# Search among crystals that contain chlorine for a target density

We search 10 crystals that contain chlorine for a density of 2.1 g/cm³ within 0.1 g/cm³. The density of each candidate is calculated separately with r2SCAN in the unnamed code. The mean atomic mass of each candidate is already known and is listed below.

```
candidate      structure  mean atomic mass (u)
K2AgSbCl6          Fm-3m                 52.05
NaH2ClO             Cmcm                 15.29
In4Br3Cl              Cm                 91.81
Cs2InAgBr3Cl3       Cmmm                 83.46
Li4Cl3F            Pm-3m                 19.14
Cs3TlSn2Cl12       P-4m2                 70.33
GaCl2               Pnna                 46.87
SrBiClO2            Cmcm                 72.81
Cd2BiCl              R3m                117.31
Cs2AgSbCl6         Fm-3m                 70.81
```

Earlier results are available for crystals that contain chlorine. They show that the density mostly rises with the mean atomic mass, so a higher mean atomic mass points to a higher density. This guides the selection. Starting with Cs2InAgBr3Cl3, the result is 4.3 g/cm³. The result is above the target. A lower mean atomic mass is chosen next: GaCl2, with 46.87 u, which gives 2.8 g/cm³. Drawing a straight line through the last two results gives a mean atomic mass near 29.79 u. Li4Cl3F, with a mean atomic mass of 19.14 u, is the nearest candidate left and yields 2.1 g/cm³. The result agrees with the target of 2.1 g/cm³ within the tolerance. This crystal is the one looked for.